Out of 10 crystals that contain niobium, which has a Young's modulus of 235 GPa, within 10 GPa? I computed candidates one after another with PET-OMAD-S in UPET.

Earlier calculations give the formation energy of each candidate:

| candidate | structure | formation energy (eV/atom) |
|---|---|---|
| Hf2Nb3N5 | R-3m | −1.4801 |
| Ta2Nb2V3N7 | C2/m | −1.1670 |
| Ti6TaNbSi8 | Cmmm | −0.5537 |
| Ta2NbMoC4 | Cm | −0.4840 |
| Hf3Ta2Nb2N7 | R3m | −1.4819 |
| NbReP2 | Pmm2 | −0.6919 |
| NbWMo5 | Fmm2 | −0.0209 |
| TiTaNbC3 | I4mm | −0.7971 |
| Ta3Nb | P4/mmm | 0.0014 |
| Hf2NbMoN4 | P-6m2 | −1.3463 |

Among crystals that contain niobium, those with a higher formation energy have mostly had a lower Young's modulus in earlier results. That guides which candidate to try.

First up: Hf3Ta2Nb2N7, giving 360 GPa. Since the value is too high, the next candidate is TiTaNbC3, whose formation energy is higher (−0.7971 eV/atom). Result: 406 GPa. That went against the rule of thumb: TiTaNbC3 is further from the target, so more than the formation energy matters. Since the value is too high, the next candidate is Ta3Nb, whose formation energy is higher (0.0014 eV/atom). Result: 64 GPa. A linear estimate from the last two points gives a formation energy of about −0.3978 eV/atom. Ta2NbMoC4 (−0.4840 eV/atom) is nearest and gives 401 GPa. Too high. A higher formation energy should help, so NbWMo5 (−0.0209 eV/atom) comes next and yields 239 GPa. This crystal fits, so the search stops.